The question is which pressure brings the minimum optical phonon frequency of Ta3NbO10 (Amm2) to 46 cm⁻¹, within 2 cm⁻¹. Each run uses PBEsol in the unnamed plane-wave code. The search is limited to runs at 0, 1.5, 3 and 4.5 GPa.

The first run, at 0 GPa, gives 52 cm⁻¹.

The first run used the extreme setting and gave a value that is too high, so only settings on one side remain. The next is 1.5 GPa, which gives 45 cm⁻¹. This is within tolerance of the target, 46 cm⁻¹, and the search ends after two runs.